# Search for a target longitudinal speed of sound among crystals that contain lanthanum

I go through 12 crystals that contain lanthanum one by one, calculating the longitudinal speed of sound with PET-OMat-S in UPET, until one is within 0.080 km/s of 5.112 km/s. From earlier calculations I already have the mean nearest-neighbour distance of each candidate:

| candidate | structure | mean nearest-neighbour distance (Å) |
|---|---|---|
| LaMnBiAs | I4/mmm | 2.8939 |
| LaIn | CsCl type | 3.4304 |
| La2MgAu2Sn | P3m1 | 2.9405 |
| LaNi2PbS6 | Fm-3m | 2.4695 |
| LaZnFeO4 | R3m | 2.0260 |
| La2Zn6Ge2Sn | Amm2 | 2.7003 |
| LaMgAlAu | F-43m | 3.1096 |
| LaYRe4Si2C2 | Amm2 | 2.2295 |
| La2Sn5Pb | Pmmm | 3.3908 |
| ThLa2Cd3Ir3 | Amm2 | 2.9205 |
| LaH2 | fluorite | 2.4476 |
| LaZnCu | Imm2 | 2.7870 |

In earlier results for crystals that contain lanthanum, mean nearest-neighbour distances and longitudinal speeds of sound mostly move in opposite directions, a larger mean nearest-neighbour distance with a lower longitudinal speed of sound. That guides which candidate I try.

I begin with La2Zn6Ge2Sn and get 4.067 km/s.

Below target, so I go to LaZnFeO4, with a smaller mean nearest-neighbour distance of 2.0260 Å, and get 5.790 km/s.

Drawing a straight line through the last two points, I expect the target near a mean nearest-neighbour distance of 2.2913 Å. I take LaYRe4Si2C2 (2.2295 Å) and get 5.166 km/s.

It matches 5.112 km/s within the tolerance, so this is the crystal I wanted.